At what biaxial strain in the (001) plane does RbBa4Sb3O (I4/mcm) reach a density of 5.01 g/cm³, within 0.01 g/cm³? Calculations with SevenNet-0 in SevenNet can answer that, as follows. Of all the settings one might want, only -2, -1, 0, +1 and +2 % can actually be computed.

The first calculation is at 0 % and yields 4.88 g/cm³. Here it helps to recall that stretching a crystal usually lowers its density. The value is currently too low, so the next run uses -1 % and gives 4.94 g/cm³. Fitting a straight line to the last two runs gives roughly -2.2 %. Taking the nearest available setting, -2 %, the result is 5.00 g/cm³. That counts as a match for the target, and the search is finished after three runs.